## How the in-plane stress of Pd3Sn (Cu3Au type) depends on biaxial strain in the (111) plane: status of the search

The question for Pd3Sn (Cu3Au type) is at which biaxial strain in the (111) plane its in-plane stress reaches -4.572 GPa, within 0.900 GPa. I am answering it with r2SCAN calculations in VASP. I can only run calculations at the following settings: -3, -1.5, +1.5 and +3 %.

My first calculation was at +1.5 %. The result is 3.843 GPa. The value so far was too high. Since more stretching needs more tensile stress, I moved to -3 %, on the side this points to, and obtained -10.675 GPa.

On a linear estimate through the last two runs, the target lies at about -1.1 %. I used -1.5 %, the nearest available, and obtained -4.761 GPa. With that, the target of -4.572 GPa is met within the tolerance, after three runs in total.